The question is which of 13 crystals of space group I4/mmm that contain gold has a mean nearest-neighbour distance of 2.7826 Å, within 0.0100 Å. The mean nearest-neighbour distance is calculated with r2SCAN in the unnamed code, one candidate at a time.

The candidates are listed below together with their known mean atomic mass.

| candidate | mean atomic mass (u) |
|---|---|
| Au3Pt | 196.50 |
| CoAuSn | 124.87 |
| NiAuSn | 124.79 |
| AgAu3 | 174.69 |
| NbAu2 | 162.28 |
| AuPt3 | 195.55 |
| V8Au | 67.17 |
| Hf2Au | 184.65 |
| Cu2AgAu | 107.98 |
| LuAu2 | 189.64 |
| CuAu2 | 152.50 |
| MnAu2 | 149.63 |
| InAu3 | 176.43 |

Within crystals of space group I4/mmm that contain gold, previous results suggest that a higher mean atomic mass usually comes with a larger mean nearest-neighbour distance, so the mean atomic mass serves as a guide. The crystal InAu3 comes first, and its mean nearest-neighbour distance turns out to be 2.9428 Å. As the result is too high, the search moves to a lower mean atomic mass and takes CoAuSn (124.87 u), which comes out at 2.6552 Å. Following a straight line through the last two results, the target should lie at a mean atomic mass of about 147.71 u. The nearest candidate still available is MnAu2, with 149.63 u, and it gives 2.7765 Å. The value is close enough to the target of 2.7826 Å, so the search ends with this crystal.